The task is to find the biaxial strain in the (0001) plane at which the strain normal to the plane of Al4CoNi2Ru (R-3m) reaches 0.42 %, within 0.09 %. This is determined by calculations with PET-OMat-S in UPET. Calculations are available only at the following settings: -1.6, -0.8, +0.8 and +1.6 %.

The search starts at -1.6 %, with a result of 0.98 %. Given that the present value is too high and that a crystal that is stretched in a plane usually gets thinner across it, the appropriate next setting is -0.8 %. It gives 0.47 %. The deviation from the target is within the tolerance, which ends the search.